This search looks for the pressure that brings the lattice parameter a of Hf2WMo3N6 (P3m1) to 2.923 Å, with a tolerance of 0.001 Å, using MACE-MPA-0 calculations run in MACE. Only the settings 0, 1.5, 3, 4.5 and 6 GPa were available for the runs.

The first run, at 0 GPa, gives 2.935 Å.
With the value too high, the choice of the next setting follows from the fact that pressure usually shortens the lattice parameters. Accordingly, 3 GPa is tried next, and it yields 2.925 Å.
The change was in the right direction but too small, so we go on to 4.5 GPa and obtain 2.920 Å.
No setting among those available is within the tolerance. The results for the neighbouring settings 3 GPa and 4.5 GPa enclose the target of 2.923 Å, and the nearer one is 3 GPa with 2.925 Å. If the result varies linearly between them, the target corresponds to about 3.6 GPa.